The target is a formation energy of -0.88 eV/atom, with a tolerance of 0.01 eV/atom, and the candidates are 8 crystals that contain molybdenum. Their formation energy is calculated one by one with SevenNet-l3i5+D3(BJ) in SevenNet. Earlier calculations provide the volume per atom of each candidate, and the table below summarises them.

| candidate | structure | volume per atom (Å³) |
|---|---|---|
| WMoSe2S2 | P-6m2 | 18.53 |
| MoSe2 | P6_3/mmc | 20.07 |
| WMoS4 | Pmmn | 17.44 |
| Mo3Se2S4 | P1 | 18.16 |
| WMoS4 | C2/m | 17.43 |
| MoTeS | R3m | 20.27 |
| Mo4Te3SeS4 | Cm | 20.01 |
| WMoSe4 | Cc | 19.82 |

Among crystals that contain molybdenum, earlier results show that those with a larger volume per atom mostly also have a higher formation energy. This trend guided the choice of candidates. For WMoS4 (C2/m), the first candidate, the formation energy is -0.99 eV/atom. Since the result lies below the target, the next candidate should have a larger volume per atom. This is Mo3Se2S4, with 18.16 Å³, and its calculation gives -0.90 eV/atom. A linear estimate from the two most recent results places the target near a volume per atom of 18.32 Å³. Among the crystals left, WMoSe2S2, with 18.53 Å³, is closest and yields -0.79 eV/atom. After three runs, the search stops here. The volume per atom of the wanted crystal should lie between 18.16 Å³ and 18.53 Å³, as follows from the results gathered so far and from the rule used to guide the search. No untried candidate has a volume per atom in this range, and the nearest value found was -0.90 eV/atom for Mo3Se2S4.